Calculations with PET-OMat-S in UPET are used to find the shear strain between [001] and [010] at which the mean nearest-neighbour distance of Ti3Al2Cu (P2/m) equals 2.7121 Å to within 0.0010 Å. Within this work, runs are possible at 0, +2.25, +4.5 and +6.75 % and at no other settings.

Starting at +4.5 %, the calculation gives 2.7315 Å. The value is too high. Which way to move is not yet known from one run, so +6.75 % is tried next and gives 2.7127 Å. The tolerance is satisfied at this point, which concludes the search.